Minimum direct gap of ScTa2AlO8 (P2) as a function of pressure

The aim is to find the pressure at which the minimum direct gap of ScTa2AlO8 (P2) reaches 3.883 eV, within 0.009 eV. This is determined by calculations with PBEsol in Quantum ESPRESSO 7.5. Calculations are available only at the following settings: 0, 4, 8 and 12 GPa.

An initial calculation at 8 GPa yields 3.963 eV. Being above the target, this result calls for a second run to show the direction of change. At 4 GPa, the value is 3.887 eV. This result is within the tolerance, and the search ends after two runs.